Protocol: finding a chosen density within a set of crystals that contain fluorine

Out of 12 crystals that contain fluorine we seek one whose density is 4.63 g/cm³ to within 0.10 g/cm³, computing the density for one candidate at a time with CHGNet 0.3.0 in the chgnet package.

Known values of the mean atomic mass for the candidates are as follows.

<table>
<tr><th>candidate</th><th>mean atomic mass (u)</th></tr>
<tr><td>MnIn2F4 (I4/mmm)</td><td>51.51</td></tr>
<tr><td>AlF3 (R-3c)</td><td>20.99</td></tr>
<tr><td>K2NaInF6 (Fm-3m)</td><td>33.00</td></tr>
<tr><td>Fe2OF3 (Amm2)</td><td>30.78</td></tr>
<tr><td>CrIn2F4 (I4/mmm)</td><td>51.09</td></tr>
<tr><td>MnPbAsF (P4/nmm)</td><td>89.01</td></tr>
<tr><td>CsRbGeF6 (F-43m)</td><td>45.00</td></tr>
<tr><td>CoNiF4 (Cmmm)</td><td>32.27</td></tr>
<tr><td>Cs2SnF6 (P-3m1)</td><td>55.39</td></tr>
<tr><td>Na2BrF (Pmmn)</td><td>36.22</td></tr>
<tr><td>NaMoF6 (Fm-3m)</td><td>29.12</td></tr>
<tr><td>NdOF (R-3m)</td><td>59.75</td></tr>
</table>

For crystals that contain fluorine, earlier results suggest that the mean atomic mass and the density mostly rise together. Candidates with a higher mean atomic mass are therefore expected to have a higher density.

1. The first candidate is MnPbAsF, with a density of 7.89 g/cm³.
2. Since the value is too high, the next crystal should have a lower mean atomic mass. The choice is CrIn2F4, at 51.09 u, and it yields 4.60 g/cm³.

With this the search is complete. This crystal meets the target of 4.63 g/cm³ within the tolerance.